For GaN (wurtzite), the share of N replaced by As is changed until the mean nearest-neighbour distance is 1.95 Å, within 0.03 Å. All runs are done with MACE-MPA-0+D3(BJ) in MACE 0.3.16. Only the values 0, 33.3, 50, 83.3 and 100 % can be sampled in the calculations.

A first run at 100 % yields 2.46 Å. Run one used the outermost setting, and the value came out too high. The remaining settings are all on one side. The search moved to 50 %. This run gave 2.09 Å.

The last two runs, joined by a straight line, point to about 31 %. At 33.3 %, the nearest available setting, the result is 2.05 Å. The last step went the right way but not far enough. The next run is at 0 %, further on, and gives 1.95 Å. The value is within the tolerance. No further runs are needed. The search took four runs.